The aim is to find the share of Rh replaced by Ag at which the density of Rh (fcc) comes to 10.824 g/cm³, within 0.090 g/cm³, using PBEsol calculations in VASP. The accessible settings are limited to 0, 25, 50, 75 and 100 %, and no intermediate values can be run.

Starting at 25 %, the result is 12.148 g/cm³. A second run at 50 % is needed, as the value is too high and one point does not show the direction. It gives 11.624 g/cm³. Since the last step was too small, the next run goes further, to 75 %, and gives 11.222 g/cm³. A straight line through the last two runs reaches the target at about 100 %. The nearest available setting is 100 %, which gives 10.777 g/cm³. This is within the tolerance of the target, and the search ends.